## A target Young's modulus among crystals that contain tin

Target: a Young's modulus of 71.15 GPa, within 3.00 GPa. Candidates: 9 crystals that contain tin. Each is calculated in turn with PET-OMAD-S, using UPET 0.3.1. The volume per atom of each candidate is known from earlier calculations and listed below.

| candidate | volume per atom (Å³) |
|---|---|
| Cu3Ag3SnSb (Pmm2) | 16.384 |
| WSnSe4 (Imma) | 25.077 |
| ZrPtSn2Se8 (C2/m) | 24.882 |
| Sn2Pb6TeSe7 (Pm) | 28.545 |
| Ge9Sn (Imm2) | 23.889 |
| Si4Ge2SnC3 (Imm2) | 14.915 |
| CuAu2Sn3 (P-3m1) | 21.014 |
| Si3Ge9Sn4 (P3m1) | 24.986 |
| TiAl2WSn2 (Cc) | 19.538 |

Earlier results for crystals that contain tin show that those with a larger volume per atom mostly have a lower Young's modulus. This guides the choice.

The search starts with ZrPtSn2Se8, which gives 48.43 GPa. To raise the result, the next crystal has a smaller volume per atom: CuAu2Sn3, 21.014 Å³, giving 71.79 GPa. This is the crystal sought, and the search stops here after two runs.